# Search among crystals that contain tin for a target band gap

Which of 12 crystals that contain tin has a band gap of 3.090 eV, within 0.100 eV? The band gap is calculated for one candidate at a time, with LDA in Quantum ESPRESSO. Values of the volume per atom from earlier calculations are given below for all candidates.

| candidate | structure | volume per atom (Å³) |
|---|---|---|
| SnO2 | rutile | 11.89 |
| NbCoSn | half-Heusler | 16.64 |
| GeSnPb2C2 | P3m1 | 20.69 |
| Ba4SrSn5O15 | P4/mmm | 13.53 |
| Ge2SnC | P-4m2 | 18.68 |
| NiCu2Sn | Heusler | 12.88 |
| HfNiSn | half-Heusler | 17.95 |
| SiSnPbC | P3m1 | 19.79 |
| ZrHfNi2Sn2 | P-4m2 | 18.04 |
| SrCaSn2O6 | Imm2 | 12.53 |
| Cd2Sn2Se3S | R3m | 22.90 |
| Si3SnO8 | Immm | 8.72 |

Among crystals that contain tin, a larger volume per atom has mostly been found together with a smaller band gap in earlier results, and the selection was guided accordingly. The first candidate is Cd2Sn2Se3S, and its band gap comes out as 0.000 eV. With the result too low, Ba4SrSn5O15 is taken next, as its volume per atom of 13.53 Å³ is smaller. It gives 1.092 eV. A crystal with a smaller volume per atom is required, as the last value is too low. Si3SnO8, whose volume per atom is 8.72 Å³, yields 3.894 eV. Since the value is too high, a candidate with a larger volume per atom is chosen. SnO2 (11.89 Å³) gives 1.146 eV. The search is concluded without a match. From the results obtained and the rule used to guide the search, the wanted crystal is expected to have a volume per atom between 8.72 Å³ and 11.89 Å³, but none of the untried candidates falls within this interval. The closest value found was that of Si3SnO8, 3.894 eV.